Which biaxial strain in the (0001) plane gives AlBiO3 (R3c) an in-plane stress of −8.0 GPa, within 0.7 GPa? Runs with MACE-MPA-0 in MACE settle it. Calculations can be done at -2, -1, +1 and +2 % and at no other setting.

A run at +2 % yields 6.7 GPa.

So far the result is too high. Because more stretching needs more tensile stress, the search moves to +1 %, which gives 3.5 GPa.

The last two results, joined by a straight line, hit the target at about −2.6 %. A run at −2 %, the nearest setting, gives −8.1 GPa.

This is within the tolerance of the target, so the search ends.